### Finding the biaxial strain in the (110) plane at which SnO2 (rutile) reaches the wanted minimum direct gap

The task was to find, by calculation with AM05 in VASP, the biaxial strain in the (110) plane at which SnO2 (rutile) has a minimum direct gap of 0.945 eV within 0.040 eV. I should say that runs are possible at -2, -1, 0, +1 and +2 % and at nothing in between.

Starting at −2 %, the result was 1.322 eV. The first run was at one end of the available settings, and its result came out too high. That leaves only the settings on one side, so the next run used −1 %, which gives 1.123 eV.

Going by a straight line through the last two points, the target should be reached near −0.1 %. The nearest available setting, 0 %, gave 0.925 eV. This result is close enough to 0.945 eV, so no further runs are needed. The search took three runs in total.